The task is to find which of 10 crystals that contain scandium has a mean nearest-neighbour distance of 2.749 Å, give or take 0.040 Å. Each candidate is calculated in turn with rev-vdW-DF2, using CP2K 2026.2.

The following table shows the mean atomic mass of each candidate, a property available before the search begins.

```
candidate            mean atomic mass (u)
ScH2 (fluorite)                      15.7
Sc3GeSbSe7 (P3m1)                    73.5
ScInAsCl (R3m)                       67.5
ScSe (rock salt)                     62.0
ScCd (CsCl type)                     78.7
ScSb (rock salt)                     83.4
ScGeBiTe4 (R3m)                     119.6
NaLiSc2Te4 (P4/mmm)                  78.8
Sc3InO6 (Pm)                         34.6
ScTlSe2 (R-3m)                      101.8
```

Previous results for crystals that contain scandium point to a pattern. Those with a higher mean atomic mass tend to have a larger mean nearest-neighbour distance, and this pattern steers the search.

We start with ScSb. Its mean nearest-neighbour distance is 2.941 Å. This is too high, so the next candidate should have a lower mean atomic mass: ScInAsCl, with 67.5 u. It gives 2.641 Å. A straight line through the last two results puts the target at a mean atomic mass of about 73.2 u. Of the candidates left, Sc3GeSbSe7 comes nearest (73.5 u), and it gives 2.724 Å. With this, the target of 2.749 Å is met within the tolerance, and the search among the crystals is over.